Finding the right strain along [100] under uniaxial stress for a target density of BaSrZr2O6 (Imm2)

Using r2SCAN in VASP, we search for the strain along [100] under uniaxial stress that gives BaSrZr2O6 (Imm2) a density of 5.77 g/cm³, within a tolerance of 0.01 g/cm³. Only the settings -2, -1, 0, +1 and +2 % can actually be computed here.

A first run at -1 % comes out at 5.82 g/cm³. So far the result is too high. We know that stretching a crystal usually lowers its density. That points us to 0 %, and this run gives 5.79 g/cm³. The last two runs, joined by a straight line, point to roughly +0.7 %. We take +1 %, the nearest option, which gives 5.76 g/cm³. This is within the tolerance, and no further runs are needed.